The aim was to find the pressure at which the mean nearest-neighbour distance of CdCu4HgSn2Te8 (Amm2) reached 2.62 Å, within 0.01 Å. This was determined by calculations with PBEsol in VASP 6.6.1. No settings other than 0, 2, 4 and 8 GPa could be used for the runs.

The search began at 8 GPa, where the result was 2.52 Å.

The current value was too low, and because pressure usually brings the atoms closer together, the search turned to the side this implied. At 4 GPa the result was 2.56 Å.

A linear estimate put the target at approximately −2.0 GPa. The closest setting that could be used was 0 GPa, where the result was 2.62 Å.

The value was within the tolerance, so the search concluded after three runs.